Among 12 crystals of two elements, the task is to identify a crystal whose density equals 6.232 g/cm³ within 0.400 g/cm³. Each candidate in turn is calculated with PBEsol in the unnamed code. Each candidate's mean atomic mass is known from the outset and is listed below.

```
candidate  structure  mean atomic mass (u)
NbAs         WC type                    84
MgB2          P6/mmm                    15
TaCo2       P6_3/mmc                   100
Cu3Sn         I4/mmm                    77
Al5Cu          P-3m1                    33
Y2O3            R-3c                    45
TaAl2         I4/mmm                    78
Hf3Ge2        P4/mbm                   136
Sc2O3           R-3c                    28
ZnGa2       fluorite                    68
PtN2            Pa-3                    74
Ta5C3       P6_3/mcm                   118
```

Among crystals of two elements, earlier results show that those with a higher mean atomic mass mostly also have a higher density. This trend guided the choice of candidates.

The search begins with PtN2, for which the calculation gives 13.410 g/cm³. With the result too high, MgB2 is chosen next for its lower mean atomic mass of 15 u. It gives 2.681 g/cm³. The last two results define a straight line that reaches the target at a mean atomic mass of about 35 u. Of the candidates not yet calculated, Al5Cu (33 u) is closest, and its result is 3.592 g/cm³. With the result too low, Y2O3 is chosen next for its higher mean atomic mass of 45 u. It gives 5.251 g/cm³. Since the result lies below the target, the next candidate should have a higher mean atomic mass. This is ZnGa2, with 68 u, and its calculation gives 6.372 g/cm³. The result agrees with the target of 6.232 g/cm³ within the tolerance, and the search among the crystals ends here.